Calculations with PBE+D4 in CP2K were run one candidate at a time to find which of 9 crystals that contain selenium gives a density of 6.12 g/cm³ within 0.10 g/cm³. The mean atomic mass of each candidate was already known and is listed below.

| candidate | mean atomic mass (u) |
|---|---|
| BiSb3Te2Se2S2 (Cm) | 105.15 |
| ZnCd3Te2Se2 (Cmm2) | 101.97 |
| Mg2SeS (P-4m2) | 39.91 |
| InSe (R3m) | 96.90 |
| GaSe (R3m) | 74.35 |
| MgZnSe2 (R3m) | 61.91 |
| ZnCd5Se3S3 (P3m1) | 80.04 |
| Li3PSe2S2 (Fmm2) | 34.23 |
| Zn8Te4Se3S (I-4m2) | 81.40 |

The candidates were ordered using a trend found in earlier results for crystals that contain selenium: those with a higher mean atomic mass mostly had a higher density.

The initial candidate, ZnCd3Te2Se2, yielded a density of 5.61 g/cm³.

Too low. The next candidate, BiSb3Te2Se2S2, had a higher mean atomic mass (105.15 u) and gave 6.18 g/cm³.

The requirement was met, and no further crystals were examined.